Identifying a crystal with a specified band gap among crystals of three elements

The task is to identify, among 9 crystals of three elements, one with a band gap of 0.58 eV within 0.10 eV. Calculations with PBE in the unnamed plane-wave code are carried out for one candidate at a time. The mean atomic mass of each candidate is already known and is listed in the following table.

```
candidate   structure  mean atomic mass (u)
BaRu2As2       I4/mmm                 97.86
HfZn2Ge        P4/mmm                 95.47
Mg6TeSe5         P3m1                 55.69
Hf3GeO8            C2                 61.34
YAuGe          P6_3mc                119.50
Ag3HBr2         P-3m1                 80.74
ZrTi3O8          C222                 30.23
Na4LiH5        I4/mmm                 10.39
Hf3Ta9In10       C2/m                150.56
```

Among crystals of three elements, earlier results indicate that a higher mean atomic mass mostly goes with a smaller band gap. The selection of candidates is guided accordingly.

1. The first candidate is YAuGe, whose band gap comes out as 0.00 eV.
2. The last result is too low, so a crystal with a lower mean atomic mass was taken next: BaRu2As2, with a mean atomic mass of 97.86 u. It gave 0.00 eV.
3. Because the result is too low, a candidate with a lower mean atomic mass followed, namely HfZn2Ge with 95.47 u. The calculated value is 0.00 eV.
4. Since the value falls short of the target, the next candidate was chosen with a lower mean atomic mass. This is Ag3HBr2, at 80.74 u, and the result was 0.65 eV.

This crystal meets the requirement, and the search is accordingly closed.